Tuning the ionisation energy of Sb2Te3 (single layer) by share of Te replaced by S

This search concerned the share of Te replaced by S needed for Sb2Te3 (single layer) to reach an ionisation energy of 5.613 eV, within 0.030 eV. The ionisation energy was calculated with HSE06@PBE, using GPAW. Prior to these calculations, LDA had been used to relax the crystal structures. Runs were possible at 0, 33.3, 50 and 100 % and at no intermediate or further settings.

The search began at 33.3 %, which gave 5.017 eV.

The value was too low. Since one run alone did not show which way to go, a second run followed at 100 %, giving 5.616 eV.

That value was close enough to 5.613 eV, and no further runs were made. In total the search took two runs.